For Si2GeN4 (R3m), the strain along [0001] under uniaxial stress is sought at which the uniaxial stress equals 9.1 GPa to within 2.0 GPa. The runs are done with PBE in the unnamed code. The available settings are limited to -3, -1.5, +1.5 and +3 %.

The first run, at +3 %, gives 17.5 GPa.

It is known that more stretching needs more tensile stress. The value so far being too high, -1.5 % was chosen next and gave -9.6 GPa.

A straight line through the last two runs reaches the target at about +1.6 %. The nearest available setting, +1.5 %, gives 9.1 GPa.

This meets the target of 9.1 GPa within the tolerance, and the search stops after three runs.

All runs are listed below in the order in which they were carried out.

| strain (%) | uniaxial stress (GPa) |
|---|---|
| 3 | 17.5 |
| -1.5 | -9.6 |
| 1.5 | 9.1 |